### Finding the pressure that gives MgH2O2 (P-3m1) a chosen minimum direct gap

Task: find the pressure that brings the minimum direct gap of MgH2O2 (P-3m1) to 4.603 eV. The result may deviate by 0.020 eV. We compute with PBEsol+D3(BJ) in GPAW 26.7.0. The available settings are 0, 1.5, 3 and 6 GPa. No others can be used.

The search begins at 6 GPa. This gives 5.041 eV.

An extreme setting was tried first. The value there is too high. Only one direction is left open. Setting 1.5 GPa is run next. It yields 4.719 eV.

The linear estimate from the last two runs is about -0.1 GPa. We run the nearest setting, 0 GPa. The result is 4.590 eV.

This matches the target of 4.603 eV within the tolerance. The search ends after three runs.